Dependence of the minimum direct gap of TaNbO5 (C2/m) on the strain along [010] under uniaxial stress

This section determines the strain along [010] under uniaxial stress that brings the minimum direct gap of TaNbO5 (C2/m) to 2.781 eV, to within 0.020 eV, using r2SCAN as implemented in VASP. Calculations are available only at the settings -3.6, -2.4, -1.2 and 0 %.

The search begins at 0 %, where the result is 2.285 eV. The result of the first run, made at an end of the range, is too low. Only settings on one side are left, and −1.2 % comes next, giving 2.747 eV. Since the previous step was in the right direction but too short, the search goes further, to −2.4 %, where the result is 2.830 eV. No setting satisfies the tolerance in this case. The results for −2.4 % and −1.2 %, which are neighbours among the available settings, bracket the target of 2.781 eV without either coming close enough. The best of them is −1.2 %, with 2.747 eV. On a straight line between the two results, the target corresponds to about −1.7 %.